Using PET-OMat-S in UPET 0.3.1, we compute the transverse speed of sound of 12 crystals of space group P6_3/mcm one by one until a candidate reaches 1.79 km/s within 0.05 km/s.

We list the volume per atom of all candidates, taken from earlier calculations, in the table below.

```
candidate  volume per atom (Å³)
La5Sn3                   34.316
La5Pb3Br                 32.614
W5Ge3                    15.647
Mn5Ga3                   14.016
Th5Sn3                   31.269
Nb5P6                    17.215
Mn5Sn3                   17.185
Zr5AuSn3                 22.015
Lu5Sn3                   26.538
Nb5C6                    12.188
Hf3Ga3Mo2                17.663
Zr5Sn3                   22.877
```

The choice of candidates follows a trend seen in earlier results for crystals of space group P6_3/mcm. In these, a larger volume per atom usually comes with a lower transverse speed of sound.

Mn5Sn3 comes first, with a calculated transverse speed of sound of 1.98 km/s. Since the result is too high, the next candidate has a larger volume per atom. Hf3Ga3Mo2 (17.663 Å³) gives 2.53 km/s. With Hf3Ga3Mo2, the value moves the wrong way, which shows that factors besides the volume per atom matter. We proceed with further candidates. Since the result is too high, the next candidate has a larger volume per atom. Lu5Sn3 (26.538 Å³) gives 2.24 km/s. To bring the value down, we move to La5Pb3Br, which has a larger volume per atom (32.614 Å³). Its result is 1.80 km/s. This crystal is therefore the one we look for, and the search ends.